Calculations with PBE+D3(BJ) in VASP are used to find the biaxial strain in the (001) plane at which WMoSe2S2 (Pm) has a minimum direct gap of 1.14 eV, to within 0.01 eV. The choice is limited to -4.5, -3, -1.5 and 0 %, because runs were possible only at these settings.

The search begins at 0 %, and the result there is 1.42 eV.

With the first run at the limit of the range and its value too high, only the settings on the far side were left to try. −1.5 % came next and gave 1.33 eV.

The last two runs give a linear estimate of about −4.7 %. The nearest setting to this is −4.5 %, where the result is 1.14 eV.

This is within the tolerance, so the search ended after three runs.